The objective was a density of 3.79 g/cm³ (tolerance 0.01 g/cm³) for Si5GeC6 (P3m1), adjusted through the strain along [11-20] under uniaxial stress. Runs were done in VASP with LDA. The calculations could be set up at -3, -1.5, 0, +1.5 and +3 % and at no other settings.

Run one was done at 0 % and gave 3.76 g/cm³.

It was known that stretching a crystal usually lowers its density. As the current value was too low, the search moved to -3 %, which gave 3.84 g/cm³.

The last two runs, joined by a straight line, indicated about -1.1 %. At -1.5 %, the closest available, the result was 3.80 g/cm³.

The tolerance was met, and the search ended here.